For AlBPN (P3m1) I look for the pressure at which the volume per atom comes to 11.23 Å³, within 0.02 Å³, using PBEsol calculations in GPAW 26.7.0. My calculations are limited to the following settings: 0, 2, 4 and 8 GPa.

At 0 GPa I obtain 11.47 Å³. The value so far is too high. Since pressure lowers the volume per atom, I move to 4 GPa, which gives 11.22 Å³. That meets the target 11.23 Å³ within the tolerance, and I stop. Interpolating between the runs, I would expect exactly 11.23 Å³ at about 3.84 GPa.